## Picking out a crystal of wanted maximum zone-centre phonon frequency without LO shift from crystals that contain bismuth

Using GPAW 26.7.0 with PBEsol, we calculate the maximum zone-centre phonon frequency without LO shift of 10 crystals that contain bismuth one at a time, until one reaches 63.5 cm⁻¹ within 6.0 cm⁻¹. Each candidate's mean atomic mass is known beforehand and given below.

| candidate | structure | mean atomic mass (u) |
|---|---|---|
| Cs2LiBiI6 | P4/mmm | 124 |
| Na6BiAs | P-6m2 | 53 |
| Hg3Bi | Fm-3m | 203 |
| YNiBi | half-Heusler | 119 |
| AgBi2S3Br | P2_1/m | 100 |
| MnBi | NiAs type | 132 |
| NaHg2Bi | Heusler | 158 |
| Y2PdPtBi2 | R3m | 150 |
| HfCoBi | half-Heusler | 149 |
| Al2BiP | R-3m | 73 |

Guiding the search is a trend seen earlier in crystals that contain bismuth, whose members with a higher mean atomic mass mostly show a lower maximum zone-centre phonon frequency without LO shift.

For Y2PdPtBi2, the first candidate, the result is 179.9 cm⁻¹.

With the result too high, we turn to Hg3Bi, which has a higher mean atomic mass (203 u). Result: 59.7 cm⁻¹.

That matches the target of 63.5 cm⁻¹, and the search among crystals stops here.